To find which of 10 crystals of two elements has a density of 8.06 g/cm³ within 0.20 g/cm³, I calculated the density for one candidate at a time with MS2 in GPAW.

Here are the candidates with their mean atomic mass, which is known beforehand.

| candidate | mean atomic mass (u) |
|---|---|
| Al2Rh (P4/mmm) | 52 |
| In2Cu (antifluorite) | 98 |
| AgBr (rock salt) | 94 |
| Li3P (P6_3/mmc) | 13 |
| Al4Ni (C2/m) | 33 |
| MgPd (CsCl type) | 65 |
| GeAs (rock salt) | 74 |
| ScN (P6_3/mmc) | 29 |
| YBi (CsCl type) | 149 |
| Al2Pt (P4/mmm) | 83 |

What helps in picking candidates is that, for crystals of two elements, earlier results mostly pair a higher mean atomic mass with a higher density.

First up is Al4Ni, with a density of 3.79 g/cm³.

We are below the target, so I chose In2Cu, which has a higher mean atomic mass (98 u). The calculation gives 8.05 g/cm³.

So this crystal is the one, found after two runs.